At which share of O replaced by S does the formation energy of LuYO3 (R32) reach -2.18 eV/atom, to within 0.04 eV/atom? Calculations with PBE in CP2K are used to find out. Runs are possible at 0, 16.7, 50, 83.3 and 100 % and at no other settings.

We begin at 50 %, which gives -2.71 eV/atom.
Too low, then. Since one run alone does not indicate the direction, we make a second at 16.7 % and obtain -3.21 eV/atom.
A straight line through the last two runs reaches the target at about 85 %. The nearest available setting is 83.3 %, which gives -2.29 eV/atom.
The direction was right, but the step fell short, so we continue to 100 %. The result is -2.11 eV/atom.
Since 83.3 % and 100 % are adjacent settings whose results lie on opposite sides of -2.18 eV/atom, and neither is close enough, no setting satisfies the tolerance. The best available is 100 %, which gives -2.11 eV/atom. Linear interpolation suggests the target would lie at about 94 %.